This search covers 13 crystals that contain silicon. It looks for a mean nearest-neighbour distance of 1.7653 Å, within 0.0300 Å. Each run is a PET-MAD-S 1.6 calculation in UPET for a single candidate. For each candidate, the mean atomic mass is already known. It is given below.

| candidate | mean atomic mass (u) |
|---|---|
| TiSi3O8 (Cmmm) | 21.68 |
| Si7C5 (P3m1) | 21.39 |
| SiGe4 (Imm2) | 63.72 |
| ZrSiGe2 (R3m) | 66.14 |
| Be2SiSnAs4 (I-4) | 58.06 |
| NbWSi4 (C2/m) | 64.85 |
| HfTiSi2 (P2_1/m) | 70.63 |
| Si10SnC (Cm) | 34.30 |
| ZrSi2N4 (I-42d) | 29.06 |
| ZrTi2VSi8 (Amm2) | 38.55 |
| SrCaSi (Pnma) | 51.93 |
| Al2Ga2SiO8 (C2/m) | 26.88 |
| Hf6Ta2Si2GeC (C2) | 131.14 |

The choice of candidates relies on earlier results for crystals that contain silicon. There, the mean nearest-neighbour distance mostly rises with the mean atomic mass. Those with a higher mean atomic mass mostly have a larger mean nearest-neighbour distance.

Al2Ga2SiO8 is calculated first. It gives 1.8102 Å.

The last result is too high. A crystal with a lower mean atomic mass is next. This is TiSi3O8, with a mean atomic mass of 21.68 u. It gives 1.7876 Å.

This crystal matches the target of 1.7653 Å. The search is complete after two runs.